Using PBEsol in GPAW, we calculate the volume per atom of Ga2S3 (Cc) at several values of the biaxial strain in the (001) plane until it reaches 21.57 Å³, within 0.07 Å³. Calculations are available only at -1.2, 0, +1.2 and +2.4 %, so the answer has to be chosen from among these settings.

We begin at −1.2 % and obtain 21.13 Å³. The result up to now is too low. It is known that stretching a crystal usually gives it more volume, so the setting should be changed in that sense, and we therefore try +1.2 %, obtaining 22.00 Å³. Taking the last two runs as points on a straight line puts the target at roughly 0.0 %. Running at 0 %, as near to that as the settings allow, gives 21.57 Å³. This is within the tolerance, so the search ends here after three runs.

In order of execution, the runs just described are summarised below.

```
strain (%)	volume per atom (Å³)
-1.2	21.13
1.2	22.00
0	21.57
```